# Finding the right pressure for the lattice parameter c of Al2Co (P-3m1)

The question was at which pressure the lattice parameter c of Al2Co (P-3m1) reaches 5.9652 Å, to within 0.0050 Å. I've tried to answer it with EAM calculations in LAMMPS. We can run at 0, 2, 4 and 8 GPa, but not at anything in between or beyond those.

At 0 GPa, the starting point, the result was 5.9913 Å. So far the value had come out too high. As pressure usually shortens the lattice parameters, the sensible next step was 2 GPa, and that run gave 5.9647 Å. That falls within the tolerance, so no further runs were needed.